**The lattice parameter a of crystals of space group P6_3mc that contain selenium and the search for a target value**

This part of the report searches 13 crystals of space group P6_3mc that contain selenium for one with a lattice parameter a of 4.3756 Å, within 0.0200 Å, and the lattice parameter a of each candidate is calculated in turn with Stillinger-Weber in LAMMPS. Each candidate is listed below together with its mean atomic mass, which was known in advance.

| candidate | mean atomic mass (u) |
|---|---|
| ZnSe | 72.18 |
| ZnHgSe2 | 105.98 |
| Zn3SeS2 | 56.54 |
| Zn3Se2S | 64.36 |
| Cd3TeSe2 | 103.80 |
| Cd4HgSe5 | 104.51 |
| Cd2TeSe | 107.85 |
| HgCdSe2 | 117.74 |
| Zn3Te2Se | 88.39 |
| Hg3TeSe2 | 147.89 |
| Hg2SeS | 128.05 |
| Zn2SeS | 60.45 |
| Cd2SeS | 83.96 |

Since earlier results for crystals of space group P6_3mc that contain selenium show that a higher mean atomic mass generally comes with a larger lattice parameter a, this was used as a guide in the search.

The first calculation was done for HgCdSe2, and the result is 4.2888 Å.

Because the last result is too low, Hg2SeS was taken next, as its mean atomic mass of 128.05 u is higher, and the calculation gives 4.2175 Å.

Against the rule of thumb, Hg2SeS moved the result further from the target, which shows that the mean atomic mass alone does not decide the outcome, and the search goes on. Because the last result is too low, Hg3TeSe2 was taken next, as its mean atomic mass of 147.89 u is higher, and the calculation gives 4.3868 Å.

This meets the target of 4.3756 Å within the tolerance, so the search ends with this crystal after three runs.